The question considered is which biaxial strain in the (0001) plane brings the volume per atom of Al2SeS (P-6m2) to 23.23 Å³, with a tolerance of 0.07 Å³. It is answered by PBEsol+D3(BJ) calculations in GPAW. The search is restricted to the computed settings, namely 0, +1.5, +3 and +4.5 %.

The search begins at +1.5 %, where the result is 22.38 Å³.

As stretching a crystal usually gives it more volume, and the value obtained so far was too low, the search continued with +3 %. The result was 22.83 Å³.

A straight line through the last two runs reaches the target at about +4.3 %. The nearest available setting is +4.5 %, which gives 23.27 Å³.

As the result falls within the tolerance, the search is complete.